We want to find the biaxial strain in the (0001) plane at which C (P6_3/mmc) has a volume per atom of 9.50 Å³, give or take 0.03 Å³. To get there, we run rVV10 in the unnamed code. Keep in mind that the choices are 0, +1, +2 and +3 %. We can't do a run at any other setting.

First try: 0 %, which gives 8.90 Å³. The value so far is too low, and we know that stretching a crystal usually gives it more volume. That points us to +2 %, which gives 9.30 Å³. From a straight line through the last two runs, the target should be around +3.0 %. We run at +3 %, the nearest available setting, and get 9.50 Å³. So we're within the tolerance, and that ends the search.